Runs with PBE in GPAW 26.7.0 are used to determine the biaxial strain in the (001) plane at which In2Pt (antifluorite) has a strain normal to the plane of 2.672 %, within 0.200 %. Runs can be carried out at -2, -1, +1 and +2 %, and nowhere in between.

A first run at -1 % yields 1.243 %. At this stage the result is too low. It is known that a crystal that is stretched in a plane usually gets thinner across it, so the search moved to -2 %, which gave 2.563 %. As this is within the tolerance around the target, the search ends.